Target: a mean nearest-neighbour distance of 2.1007 Å for ZnCd3O4 (P-43m), within 0.0006 Å, reached by adjusting the biaxial strain in the (111) plane. Each run is a PBE calculation in VASP. Only the settings -1, -0.5, 0, +0.5 and +1 % can be used for runs.

At 0 %, the first result is 2.0957 Å.

The value so far is too low. Since stretching a crystal usually moves its atoms apart, +0.5 % was run next. It gave 2.0987 Å.

A straight line through the last two runs reaches the target at about +0.83 %. The nearest available setting, +1 %, gives 2.1018 Å.

The results of +0.5 % and +1 %, two neighbouring settings, lie on either side of 2.1007 Å. Neither is within the tolerance, so no setting is found. The nearer result is that of +1 %, 2.1018 Å. Interpolating linearly gives an estimate of about +0.82 %.